Take WMoTe2Se2 (P3m1). Which biaxial strain in the (0001) plane gives it a density of 8.230 g/cm³, to within 0.030 g/cm³? We'll find out by running rev-vdW-DF2 in VASP 6.6.1. Runs are possible at -2, -1, 0, +1 and +2 %. That's the full list.

At 0 %, the result is 8.369 g/cm³. That's our starting point.

So far the value is too high. We know that stretching a crystal usually lowers its density. So the next setting is +1 %. It gives 8.241 g/cm³. Close enough to 8.230 g/cm³. We can stop.